Out of 10 crystals of space group P-3m1, which has a minimum optical phonon frequency of 69.55 cm⁻¹, within 2.00 cm⁻¹? I computed candidates one after another with PBE in VASP.

Previous calculations provide the bulk modulus for each candidate, listed below.

```
candidate,bulk modulus (GPa)
SiSn,50
Si2Ge,79
AlAgTe2,53
AlInCu2Se4,52
MnCdS2,76
YScAl2O6,182
NiAuSb2,93
LuScAl2O6,187
BaCd2P2,51
CuAuSn2,76
```

For crystals of space group P-3m1, previous calculations show bulk modulus and minimum optical phonon frequency mostly rising together: a higher bulk modulus, a higher minimum optical phonon frequency. The choice follows from that.

LuScAl2O6 goes first and gives a minimum optical phonon frequency of 102.71 cm⁻¹.

Too high. A lower bulk modulus should help, so NiAuSb2 (93 GPa) comes next and yields 69.87 cm⁻¹.

This crystal fits, so the search stops.